### A search among single layers for a chosen electron affinity

Among 8 single layers, I wanted to find one with an electron affinity of 4.707 eV, allowing 0.040 eV. Rather than calculating all of them, I computed the electron affinity with SCAN in GPAW for one candidate after another. The crystal structures used here had previously been relaxed with r2SCAN+D3(BJ). The table below gives the band gap for each candidate, as obtained in earlier calculations.

| candidate | band gap (eV) |
|---|---|
| CdCl2 | 4.6 |
| Sb2TeSe2 | 0.9 |
| GaTeCl | 2.6 |
| InTe | 1.8 |
| WMoTe2S2 | 1.4 |
| Sn3Se2S4 | 1.6 |
| GaS | 2.8 |
| MoS2 | 1.7 |

Earlier results for single layers show that those with a larger band gap mostly have a smaller electron affinity. I use this to guide the choice of the next candidate. For MoS2, the first candidate, I obtain 4.438 eV. This is too low, so I turned to a crystal with a smaller band gap: Sb2TeSe2, whose band gap is 0.9 eV. It gives 4.720 eV. I stop here, since this crystal meets the target of 4.707 eV.